Question: at which biaxial strain in the (001) plane does Se (Pm-3m) reach a volume per atom of 22.24 Å³, to within 0.07 Å³? The answer comes from PBEsol calculations run in VASP. We only have calculations at 0, +1.2, +2.4 and +3.6 %, so those are the settings to choose from.

Starting at +3.6 %, we get 22.79 Å³. The value so far is too high. Since stretching a crystal usually gives it more volume, the next setting to try is +2.4 %, which gives 22.41 Å³. Right direction, too small a step. A run further along, at +1.2 %, comes out at 22.05 Å³. No setting hits the target of 22.24 Å³. The results for +1.2 % and +2.4 %, which are neighbours, lie on either side of it, but neither is within the tolerance. The closer of the two is +2.4 %, with 22.41 Å³. A straight line between the two results reaches the target at about +1.8 %.